### Tuning the band gap of Sc5AlN6 (P2/m) by share of Sc replaced by In

The aim is to find the share of Sc replaced by In at which the band gap of Sc5AlN6 (P2/m) reaches 0.28 eV, within 0.03 eV. This is determined by calculations with LDA in CP2K 2026.2. The structures used here had been relaxed previously with a separate method, r2SCAN. No settings other than 40, 60, 80 and 100 % are accessible to calculation.

The first run, at 80 %, gives 0.60 eV. The result exceeds the target, but one run does not indicate the direction of change. A second run at 60 % gives 0.75 eV. The next run reverses direction, to 100 %, as the last step moved away from the target. It gives 0.26 eV. This satisfies the tolerance. In total the search comprised three runs. By interpolation between the calculated points, the setting for exactly 0.28 eV is about 98.8 %.